The aim is to find the shear strain between [100] and [001] that brings the minimum direct gap of BaSrZr2O6 (P4/mmm) to 3.27 eV, to within 0.02 eV. Calculations use PBEsol in VASP 6.6.1. The available settings are 0, +2.25, +4.5 and +6.75 %, and runs are limited to these.

The first run, at +4.5 %, gives 3.22 eV. That is too low, and one run does not show which way to go, so a second run follows at +6.75 %. It gives 3.08 eV. Wrong direction. We switch to 0 % on the other side and get 3.45 eV. Drawing a straight line through the last two points puts the target near +3.3 %. We run the closest available setting, +2.25 %, and get 3.34 eV. Closest to 3.27 eV is +4.5 %, with 3.22 eV, but it still lies outside the tolerance, as does its neighbour in the pair +2.25 % and +4.5 %. The target lies between their results. Drawing a straight line between them, it would be met at about +3.6 %.

Below is every run from this study, in chronological order.

| strain (%) | minimum direct gap (eV) |
|---|---|
| 4.5 | 3.22 |
| 6.75 | 3.08 |
| 0 | 3.45 |
| 2.25 | 3.34 |